## Search among crystals that contain scandium for a given formation energy

A formation energy of -3.7279 eV/atom, with a tolerance of 0.1000 eV/atom, is to be found among 13 crystals that contain scandium. Each candidate is calculated separately with r2SCAN in VASP. The following table lists the previously calculated mean nearest-neighbour distance of each candidate.

<table>
<tr><th>candidate</th><th>structure</th><th>mean nearest-neighbour distance (Å)</th></tr>
<tr><td>ScGeSnSb3Te8</td><td>Pm</td><td>2.92</td></tr>
<tr><td>Lu2YSc3O9</td><td>P3m1</td><td>2.18</td></tr>
<tr><td>YScO3</td><td>R32</td><td>2.16</td></tr>
<tr><td>ScCuTe2</td><td>P3m1</td><td>2.65</td></tr>
<tr><td>YSc2In2N5</td><td>R3m</td><td>2.31</td></tr>
<tr><td>Sc2AuSn</td><td>F-43m</td><td>3.01</td></tr>
<tr><td>YScGa2N4</td><td>Cmmm</td><td>2.23</td></tr>
<tr><td>Ca2ScRuO6</td><td>C2/m</td><td>2.04</td></tr>
<tr><td>Sc8TeSe7</td><td>C2/m</td><td>2.71</td></tr>
<tr><td>YScAlInN4</td><td>Cm</td><td>2.13</td></tr>
<tr><td>LuScIn2O6</td><td>I-42m</td><td>2.12</td></tr>
<tr><td>ScWO4</td><td>Cmmm</td><td>1.98</td></tr>
<tr><td>ScAlGaN3</td><td>P3m1</td><td>2.11</td></tr>
</table>

For crystals that contain scandium, earlier results show that a larger mean nearest-neighbour distance mostly goes with a higher formation energy. This was used to guide the choice. The first candidate is Sc8TeSe7, for which a formation energy of -1.7524 eV/atom is obtained. To bring the result down, YScO3 was tried, having a smaller mean nearest-neighbour distance of 2.16 Å. It gives -3.8475 eV/atom. Taking the last two results as a straight line, the target corresponds to a mean nearest-neighbour distance of roughly 2.19 Å. Lu2YSc3O9 (2.18 Å) is the nearest remaining candidate, and -3.7750 eV/atom is obtained for it. The result lies within tolerance, so this is the crystal being searched for.